Sought is the one among 8 crystals of four elements whose longitudinal speed of sound equals 7.043 km/s within 0.100 km/s. Each candidate is calculated in turn with PET-OMat-S using UPET 0.3.1. Below, each candidate appears with its known mean atomic mass.

<table>
<tr><th>candidate</th><th>structure</th><th>mean atomic mass (u)</th></tr>
<tr><td>CoNiPdPt</td><td>Pm</td><td>104.78</td></tr>
<tr><td>Ti2TaAl12Mo</td><td>P4/mmm</td><td>43.53</td></tr>
<tr><td>ZnAg2SiTe4</td><td>I-4</td><td>102.45</td></tr>
<tr><td>BeCd2Te2Se</td><td>I-4m2</td><td>94.67</td></tr>
<tr><td>W2Mo2Si7Ge</td><td>P4mm</td><td>69.07</td></tr>
<tr><td>NiPtIr2Si4</td><td>Pm</td><td>93.82</td></tr>
<tr><td>NaLiAu2Ge2</td><td>Imm2</td><td>94.86</td></tr>
<tr><td>TiNb4CN4</td><td>R3m</td><td>48.75</td></tr>
</table>

Earlier results for crystals of four elements show that those with a higher mean atomic mass mostly have a lower longitudinal speed of sound. This guides the choice of candidates.

The first candidate is ZnAg2SiTe4, with a longitudinal speed of sound of 3.356 km/s. With the value below the target, TiNb4CN4 is tried next for its lower mean atomic mass of 48.75 u. The result is 7.580 km/s. Too high. Moving to a higher mean atomic mass, the next choice is W2Mo2Si7Ge (69.07 u), which yields 7.011 km/s. This is the crystal that was looked for, and the search ends here.